We want the share of In replaced by Al at which the lattice parameter a of InAs (zinc blende) reaches 6.16 Å, within 0.02 Å. PBE calculations in GPAW 26.7.0 answer this. Our data set gives results at 0, 25, 50, 75 and 100 % only.

We start at 25 %. The result is 6.06 Å.
We fall short of the target. A second run at 0 % shows the direction. It gives 6.17 Å.
This meets the target of 6.16 Å. The search ends.